Finding the strain along [1-100] under uniaxial stress at which MoN (NiAs type) reaches a target Fermi velocity

The question here is at which strain along [1-100] under uniaxial stress the Fermi velocity of MoN (NiAs type) reaches 6.956 ×10⁵ m/s, within 0.007 ×10⁵ m/s. Calculations with PBEsol in SIESTA are used to answer it. Prior to the calculations reported here, each structure was relaxed with LDA. Within this work, runs are possible at -2, -1, 0, +1 and +2 % and at no other settings.

With 0 % as the first setting, the result is 7.083 ×10⁵ m/s. The value is too high. Which way to move is not yet known from one run, so −1 % is tried next and gives 7.100 ×10⁵ m/s. The last step went the wrong way, so the next run is at +1 %, on the other side. It gives 7.033 ×10⁵ m/s. Although the last step moved toward the target, it fell short, and +2 % is tried next, giving 6.955 ×10⁵ m/s. Here the tolerance is met, and the search stops after four runs in total. Exactly 6.956 ×10⁵ m/s would follow, by interpolation between the runs, at about +1.99 %.